Goal: among 11 crystals of space group F-43m, find one whose elastic constant C12 is 67 GPa within 7 GPa. Calculations use PET-OMat-S in UPET, one crystal at a time. Here is the volume per atom of each candidate, taken from earlier calculations.

```
candidate,volume per atom (Å³)
MgSc4CdSe8,25.770
LiScCo4Se8,19.785
Li2InAg,17.915
TaNbCo4,12.636
ScZrPt4,17.646
WSBr,21.501
CoNi2Pd,12.203
YZrPt4,18.297
GaW4S8,18.180
CoNi2Ru,11.860
MnZnBe4,9.571
```

Among crystals of space group F-43m, volume per atom and elastic constant C12 mostly move in opposite directions: a larger volume per atom tends to mean a lower elastic constant C12. This guides our choice.

We start with YZrPt4, which gives 140 GPa.

The value is above the target. We move to a larger volume per atom and try MgSc4CdSe8 (25.770 Å³), which gives 49 GPa.

Since the result is too low, the next candidate has a smaller volume per atom: WSBr, at 21.501 Å³, giving 35 GPa.

WSBr does not follow the rule of thumb and lands further off. The volume per atom is not the whole story. We go on. Since the result is too low, the next candidate has a smaller volume per atom: LiScCo4Se8, at 19.785 Å³, giving 68 GPa.

That matches 67 GPa. The search ends after four runs.